# Band gap of ZnTe (zinc blende) as a function of shear strain between [110] and [001]

Runs with PBEsol in GPAW are used to find the shear strain between [110] and [001] at which ZnTe (zinc blende) reaches a band gap of 1.035 eV. A deviation of up to 0.006 eV is accepted. All structures come from an earlier relaxation with HSE06. Calculations can be done for 0, +1.12, +2.25 and +3.38 % and for no other setting.

The search begins with a run at 0 %, which gives 1.110 eV.

The first run at an extreme setting gave a value that was too high. This leaves settings on one side only. We therefore try +1.12 %. The result is 1.073 eV.

Drawing a straight line through the last two results gives about +2.3 %. The nearest setting we can use is +2.25 %. There the value is 1.036 eV.

This falls within the tolerance of the target value, 1.035 eV. The search ends after three runs.

The table below lists all runs in the order they were made.

| strain (%) | band gap (eV) |
|---|---|
| 0 | 1.110 |
| 1.12 | 1.073 |
| 2.25 | 1.036 |